# Selecting among crystals that contain aluminium by bulk modulus

Calculations with PBEsol in VASP 6.6.1 determine the bulk modulus of 13 crystals that contain aluminium, one at a time, until one comes to 51.0 GPa, within 5.0 GPa. The following values of formation energy come from earlier calculations on the candidates.

| candidate | structure | formation energy (eV/atom) |
|---|---|---|
| AlGaIn2Bi2As2 | Pmm2 | -0.05 |
| HfAlNi2 | Heusler | -0.66 |
| ScAlO3 | Cm | -3.24 |
| AlIn5P6 | P-4m2 | -0.26 |
| AlAgS2 | P3m1 | -0.73 |
| Al4PN3 | Pm | -1.06 |
| AlCuRh2 | P4/mmm | -0.52 |
| Li2AlGaTe4 | I-4 | -0.62 |
| Al2Cu | Cmcm | -0.06 |
| Al2InSb3 | P3m1 | -0.09 |
| Sc2AlCo | P4/mmm | -0.42 |
| AlGaAu | half-Heusler | -0.35 |
| Al2Ga3Sb3As2 | Cm | -0.20 |

The choice among crystals that contain aluminium is guided by earlier results. Within crystals that contain aluminium, a higher formation energy mostly comes with a lower bulk modulus.

The first candidate is AlGaAu, with a bulk modulus of 105.4 GPa.

The target lies below this value, so AlGaIn2Bi2As2, at a higher formation energy of -0.05 eV/atom, is calculated next: 48.2 GPa.

This crystal meets the target of 51.0 GPa, so the search stops here.